### The pressure at which NaBr (rock salt) reaches a target electronic permittivity

The aim was to find the pressure that brings the electronic permittivity of NaBr (rock salt) to 3.11, within 0.01. The calculations used PBE in Quantum ESPRESSO. No setting other than 0, 2, 4, 6 and 8 GPa is accessible to the calculations.

At 0 GPa, the first calculation gave 2.83. At the end of the range, the first run fell short of the target. This leaves only settings on one side as candidates. We therefore turn to 4 GPa. It gives 3.00. A linear estimate from the last two runs places the target near 6.6 GPa. We used the nearest available setting, 6 GPa, and obtained 3.06. The last two runs define a straight line that meets the target at roughly 7.7 GPa. The nearest setting we could use was 8 GPa, and it gave 3.11. This meets the tolerance. In total, the search required four runs.